## Searching crystals of space group Cm that contain sulfur for a given band gap

The task is to find, among 10 crystals of space group Cm that contain sulfur, a crystal whose band gap is 0.667 eV within 0.070 eV. I run LDA in SIESTA 5.4.2 for one candidate after another.

Below is the mean atomic mass of all candidates, known before the search.

| candidate | mean atomic mass (u) |
|---|---|
| W4Se7S | 110.0 |
| HfSnSe2S2 | 86.5 |
| Zn3SeS2 | 56.5 |
| Ge3Sn3Te3Se2S | 95.6 |
| Zn4TeS3 | 60.7 |
| Mg5PbSe3S3 | 55.2 |
| W2MoSe3S3 | 88.5 |
| Ga3Se2S | 66.5 |
| WMoS4 | 68.0 |
| WMoSe2S2 | 83.6 |

I choose the candidates using a trend from earlier results: among crystals of space group Cm that contain sulfur, the band gap is mostly smaller where the mean atomic mass is higher.

I start with Mg5PbSe3S3. The calculation gives 1.992 eV.

I need a lower value, so I go to a crystal with a higher mean atomic mass. For Ge3Sn3Te3Se2S, with 95.6 u, I get 0.214 eV.

I draw a straight line through the last two points and read off a mean atomic mass of about 85.3 u. Among those left, HfSnSe2S2 (86.5 u) is nearest, and I get 0.000 eV.

With HfSnSe2S2 I am further from the target than before, against the rule of thumb. Mean atomic mass is not all that matters here, and I keep searching. Since the value is too low, I move to Ga3Se2S, whose mean atomic mass is lower at 66.5 u. The result is 0.938 eV.

By a straight line through the two latest results, the target should lie at a mean atomic mass near 72.3 u. The remaining crystal closest to this is WMoS4 (68.0 u). Its result is 0.713 eV.

This is the crystal I was looking for, so the search ends after five runs.